# TaNbO5 (Pmn2_1): setting the density by changing the biaxial strain in the (001) plane

For TaNbO5 (Pmn2_1), the biaxial strain in the (001) plane is changed until the density is 6.18 g/cm³, within 0.02 g/cm³. All runs are done with PBEsol in VASP 6.6.1. Only the values -3, -1.5, 0, +1.5 and +3 % can be sampled in the calculations.

A first run at 0 % yields 6.07 g/cm³. The value is too low at this point. We moved to -1.5 %, since stretching a crystal usually lowers its density. The new value is 6.17 g/cm³. The result is within the tolerance, so the search stops. In total we made two runs.